Here the longitudinal speed of sound of Si (diamond) should come out at 11.255 km/s, within 0.300 km/s. The unknown is the share of Si replaced by C. We search for it with MEAM runs in LAMMPS. Bear in mind that the runs are limited to 0, 12.5, 50 and 100 %.

At 100 %, the starting point, the value is 15.327 km/s. The first setting was the outermost one available. Its value was too high. So the remaining choices all lie on one side. We try 50 % next and obtain 11.226 km/s. The target is met, so the search finishes. An interpolation between the runs puts the exact value of 11.255 km/s at roughly 50.4 %.